**Search for the pressure that gives Bi2SO2 (Pnnm) a target lattice parameter a**

The question is at which pressure the lattice parameter a of Bi2SO2 (Pnnm) reaches 3.76 Å, within 0.01 Å. Calculations with r2SCAN in the unnamed code answer it. The set of accessible settings is limited to 0, 4, 8, 12 and 16 GPa.

A first run at 16 GPa gives 3.70 Å. Status: the value is too low. Known relation: pressure usually shortens the lattice parameters. Next setting: 12 GPa. Result: 3.73 Å. The last two results define a straight line. It meets the target near 8.0 GPa. The next run is at 8 GPa, the nearest available setting, and gives 3.76 Å. This value is within the tolerance around the target of 3.76 Å. The search is complete after three runs.